## Electronic permittivity of NaNO2 (Imm2) as a function of share of N replaced by P

Runs in VASP 6.6.1 with PBEsol are used to find the share of N replaced by P at which the electronic permittivity of NaNO2 (Imm2) comes to 3.12, to within 0.04. The choice is restricted to 0, 33.3, 66.7 and 100 %.

The first run, at 33.3 %, gives 2.51. The value is below the target. With only one run the direction is unclear, so 66.7 % is tried next, giving 2.87. On a linear estimate the target lies at about 90 %. The nearest setting that can be used is 100 %. It gives 3.12. Target met. 100 % gives 3.12, after three runs in all.